Choosing the strain along [0001] under uniaxial stress that gives Mo2TeSe3 (P3m1) a target volume per atom

Using GPAW and PBE+D3(BJ), we search for the strain along [0001] under uniaxial stress at which Mo2TeSe3 (P3m1) reaches a volume per atom of 20.43 Å³ within 0.03 Å³. Calculations are available only at the following settings: -1.5, -0.75, 0, +0.75 and +1.5 %.

To start, we try +0.75 %, which gives 20.81 Å³. The value so far is too high. Because stretching a crystal usually gives it more volume, the next setting should lie on the side this indicates, so we try 0 %. It gives 20.67 Å³. Drawing a straight line through the last two points gives an estimate of about -1.29 %. We run the nearest setting, -1.5 %, and get 20.41 Å³. We have reached the target of 20.43 Å³ within the tolerance, so we stop.